## Search among crystals that contain carbon for a given mean nearest-neighbour distance

The question is which of 11 crystals that contain carbon has a mean nearest-neighbour distance of 2.35 Å, within 0.02 Å. The mean nearest-neighbour distance is calculated for one candidate at a time with PBE in VASP.

Already known for all candidates, the mean atomic mass is listed below.

```
candidate,mean atomic mass (u)
Nb2SnC (P6_3/mmc),79.1
Hf3C2N (Immm),95.6
Zr3Hf2C5 (R-3m),69.1
NbAlSiC (R3m),40.0
Hf3CN2 (I4/mmm),95.9
CrFeC2 (P-6m2),33.0
Hf2Ti3C2N3 (R3m),56.7
Nb2WCN2 (Ima2),68.3
BaFeCO2 (P4/mmm),47.4
Hf5NbC6 (C2/m),88.1
SiC (Ama2),20.0
```

In earlier results for crystals that contain carbon, the mean nearest-neighbour distance is mostly larger where the mean atomic mass is higher. This is used to choose the next candidate. Starting with Hf2Ti3C2N3, the calculation gives 2.19 Å. Too low. Next comes Nb2SnC, whose mean atomic mass is higher, at 79.1 u, and its result is 2.40 Å. Drawing a straight line through the two latest results gives a mean atomic mass of about 73.8 u. Among the remaining crystals, Zr3Hf2C5 (69.1 u) is nearest, with a result of 2.34 Å. With this result, the crystal sought has been found.